**The minimum direct gap of crystals that contain fluorine and the search for a set value**

The task: find, among 10 crystals that contain fluorine, one with a minimum direct gap of 5.58 eV, to within 0.20 eV. Each candidate is calculated separately with PBE in FLEUR MaX-R8.1. These calculations start from structures relaxed with PBEsol. Each candidate has a known mean atomic mass, as follows:

\begin{tabular}{lrr}
\hline
candidate & structure & mean atomic mass (u) \\
\hline
InOF & R-3m & 50 \\
ZnF2 & rutile & 34 \\
PbHF & half-Heusler & 76 \\
In2AgF3 & P-3m1 & 66 \\
CsRbF2 & P4/mmm & 64 \\
NaZnF3 & cubic perovskite & 29 \\
BaPbF6 & R-3m & 57 \\
BaZnF4 & R-3m & 46 \\
NaF & rock salt & 21 \\
Tl2BrF & P4/mmm & 127 \\
\hline
\end{tabular}

Earlier results for crystals that contain fluorine give a useful rule. A higher mean atomic mass mostly comes with a smaller minimum direct gap. So the mean atomic mass guides the choice.

First candidate: ZnF2. Result: 3.60 eV.

The result is below the target. Next: a crystal with a lower mean atomic mass, namely NaF (21 u). Result: 6.33 eV.

From a straight line through the two most recent points, a mean atomic mass of about 25 u is expected to meet the target. Among those left, NaZnF3 (29 u) is nearest, and its result is 5.48 eV.

So the search ends with this crystal, close enough to 5.58 eV.